## On locating a prescribed mean nearest-neighbour distance among crystals of two elements

It is asked which of 9 crystals of two elements has a mean nearest-neighbour distance of 2.5673 Å, within 0.0200 Å. The mean nearest-neighbour distance is calculated with PBE in VASP 6.6.1 for one candidate at a time. The candidates are listed below together with their mean atomic mass, which is already known.

```
candidate  structure  mean atomic mass (u)
TbSe       rock salt                   119
TiBe3           Immm                    19
ZrSi            Cmmm                    60
Nb5As4          I4/m                    85
EuSi2       I4_1/amd                    69
V3Mn            Cmmm                    52
Cu3Ru           R-3m                    73
VPd3          I4/mmm                    93
RuB4            Pnnm                    29
```

For crystals of two elements, a higher mean atomic mass has mostly been found to go with a larger mean nearest-neighbour distance in earlier results, and the choice of the next candidate is guided accordingly.

A value of 2.2291 Å results for TiBe3, the first candidate. Since the value falls short of the target, a candidate with a higher mean atomic mass is chosen, namely V3Mn (52 u). The calculation yields 2.4619 Å. A straight line through the last two points meets the target at a mean atomic mass of about 67 u. The candidate nearest to this among those left is EuSi2 (69 u), which gives 2.5775 Å. The target of 2.5673 Å is met within the tolerance, and the search among the crystals ends here.